Which of 10 crystals that contain hafnium has a bulk modulus of 210.3 GPa, within 4.0 GPa? I calculate the bulk modulus with PET-OMat-S in UPET, one candidate at a time.

Before starting, I list the volume per atom of the candidates, which earlier calculations have already provided.

```
candidate    structure  volume per atom (Å³)
Hf2TiNbO8         Cmm2                  12.1
HfAg3       Cu3Au type                  19.0
HfVCN              R3m                  10.6
Hf2Fe8WMo         P3m1                  13.0
Hf2TiCN2         P-3m1                  11.3
HfTaSi4           F222                  15.4
HfWO4           P4/mmm                  10.8
HfW2Si3Ge3        I4mm                  15.3
HfTiN             Cmmm                  14.0
HfTi2TaN4         P2/m                  10.5
```

Earlier results for crystals that contain hafnium show that those with a larger volume per atom mostly have a lower bulk modulus. I use this to choose the next candidate.

1. My first calculation is for HfTiN, which gives 192.8 GPa.
2. The result is below the target. I therefore choose Hf2Fe8WMo, with a smaller volume per atom of 13.0 Å³, and get 138.9 GPa.
3. With Hf2Fe8WMo I am further from the target than before, against the rule of thumb. Volume per atom is not all that matters here, and I keep searching. Since the value is too low, I move to HfTi2TaN4, whose volume per atom is smaller at 10.5 Å³. The result is 269.4 GPa.
4. By a straight line through the two latest results, the target should lie at a volume per atom near 11.6 Å³. The remaining crystal closest to this is Hf2TiCN2 (11.3 Å³). Its result is 245.5 GPa.
5. I draw a straight line through the last two points and read off a volume per atom of about 12.5 Å³. Among those left, Hf2TiNbO8 (12.1 Å³) is nearest, and I get 208.9 GPa.

This is the crystal I was looking for, so the search ends after five runs.